Using VASP 6.6.1 with PBE, runs at several settings were made to find the pressure at which the mean nearest-neighbour distance of Ga2SbAs (R3m) is 2.486 Å, within 0.004 Å. Only the settings 0, 1.5, 3, 4.5 and 6 GPa were available for the runs.

The first run, at 1.5 GPa, gives 2.521 Å. It is known that pressure usually brings the atoms closer together. As the current value was too high, this pointed towards 3 GPa, and that run returned 2.501 Å. Drawing a straight line through the last two results, the target would be reached at about 4.1 GPa. The closest setting available is 4.5 GPa, and it gives 2.484 Å. That is within the tolerance, so this run concluded the search.